# Tuning the effective hole mass of Si2P2O (Cmc2_1) by biaxial strain in the (001) plane

The task is to locate the biaxial strain in the (001) plane at which Si2P2O (Cmc2_1) reaches an effective hole mass of 0.95 mₑ, with a tolerance of 0.02 mₑ. Calculations were done with PBE in CP2K. Only the following settings can be checked: -2, -1, 0, +1 and +2 %.

A first calculation at 0 % returns 0.87 mₑ. A second point is needed to find the direction, as the value is too low. At +1 % it is 0.94 mₑ. The result meets the target (0.95 mₑ) within tolerance. Search complete.